Locating the biaxial strain in the (001) plane at which W3Mo2 (Fmmm) reached the desired strain normal to the plane

We sought the biaxial strain in the (001) plane at which W3Mo2 (Fmmm) had a strain normal to the plane of -0.8 %, within 0.2 %, and answered the question with PET-OMat-S in UPET. Only the settings -2, -1, +1 and +2 % were open to calculation.

Starting at -2 %, the calculation gave 1.7 %.

Because a crystal that is stretched in a plane usually gets thinner across it, and the value up to this point was too high, +1 % was taken as the next setting. It yielded -0.9 %.

This result met the target of -0.8 % within the tolerance, which ended the search after two runs.